Finding the pressure that gives Ca3HfTiO7 (I4mm) a chosen change in volume per atom

At what pressure does the change in volume per atom of Ca3HfTiO7 (I4mm) reach −6.80 %, to within 0.30 %? We answer this with calculations using SevenNet-l3i5 in SevenNet. Only the settings 4, 8, 12 and 16 GPa are open to calculation, and no values in between can be tried.

The first run, at 4 GPa, gives −2.56 %. An extreme setting was used first, and it produced a value above what we want. The search can only go one way from there. The next run, with 12 GPa, gives −6.87 %. That is close enough to the target of −6.80 %, so we stop.